# The pressure of AlN (rock salt) as a function of volume per atom

Our task is to find the volume per atom that brings the pressure of AlN (rock salt) to 2.0 GPa, within 1.0 GPa. Each trial is a calculation with RPBE, run in VASP 6.6.1. The available settings are limited to 7.634, 7.739, 8.421 and 8.587 Å³. Other settings cannot be computed.

A first calculation at 7.634 Å³ gives 34.9 GPa.

Here the result is too high. Since a smaller volume means a higher pressure, we can tell where to look rather than guess. The next run uses 8.421 Å³, and it yields 4.1 GPa.

That step brought us closer but did not reach the target. We go on to 8.587 Å³ and obtain -0.8 GPa.

No setting gives a result within the tolerance. The target, 2.0 GPa, lies between the results for the neighbours 8.421 Å³ and 8.587 Å³. The closer of these is 8.421 Å³, at 4.1 GPa. If we interpolate linearly, the target would be reached at about 8.49 Å³.